The task is to pick out, from 9 crystals that contain oxygen, a crystal whose net spin moment per atom is 0.781 μB within 0.040 μB. Each candidate is calculated in turn with LDA+U, using GPAW. Before these calculations, the structures had been relaxed with PBE.

We already have the density of states near the Fermi level of each candidate from earlier calculations. I have listed them here:

```
candidate           DOS within 0.2 eV of the Fermi level (states/eV per atom)
LaCoSO2 (Pmm2)                                                          0.269
BaMn2O3 (Cmmm)                                                          0.322
BaCr2Bi2O (P4/mmm)                                                      0.376
TlCuC2O6 (R-3)                                                          0.390
Mn2SbAsO6 (R3m)                                                         0.132
RuBiO3 (R3m)                                                            0.684
Ni2CuO3 (I4/mmm)                                                        0.381
LaTiFe2O6 (P3m1)                                                        0.206
TiVO4 (Cmmm)                                                            0.391
```

In earlier results for crystals that contain oxygen, the ones with a higher density of states near the Fermi level were mostly the ones whose net spin moment per atom was smaller, and that guided the order of the search.

The first candidate was LaCoSO2, with a net spin moment per atom of 0.421 μB. That is too low, so the next candidate has a lower density of states near the Fermi level: Mn2SbAsO6, with 0.132 states/eV per atom. It gave 0.800 μB. That matches the target of 0.781 μB within the tolerance, so this is the crystal I was looking for. It took two runs to find it.